The task is to determine the strain along [001] under uniaxial stress that brings the density of ZrTi7N4 (Amm2) to 5.258 g/cm³ ± 0.005 g/cm³, by calculations with r2SCAN in the unnamed code. Results can be obtained at -3, -2, -1 and 0 %, but not at intermediate settings.

Starting at 0 %, the calculation returns 5.229 g/cm³. The current result is too low, and stretching a crystal usually lowers its density. This points to −1 % as the next setting. The run there gives 5.260 g/cm³. This meets the tolerance. The search is complete. Exactly 5.258 g/cm³ would correspond, by interpolation, to about −0.94 %.